## Finding the pressure that gives CsCl (CsCl type) the wanted transverse speed of sound

The task here is to find the pressure at which CsCl (CsCl type) has a transverse speed of sound of 1.959 km/s, allowing 0.030 km/s either way. The calculations use PBEsol in VASP 6.6.1. For this question, I am limited to 0, 1.5, 3, 4.5 and 6 GPa.

At 0 GPa the calculation gives 1.625 km/s.
The first run sat at one end of the available settings and fell short. That leaves me settings on one side only. The next is 1.5 GPa, and it gives 1.815 km/s.
Fitting a straight line through the two latest runs, I estimate 2.6 GPa. At 3 GPa, the closest setting available, the value is 1.954 km/s.
With this I have reached 1.959 km/s within the tolerance, after three runs in all.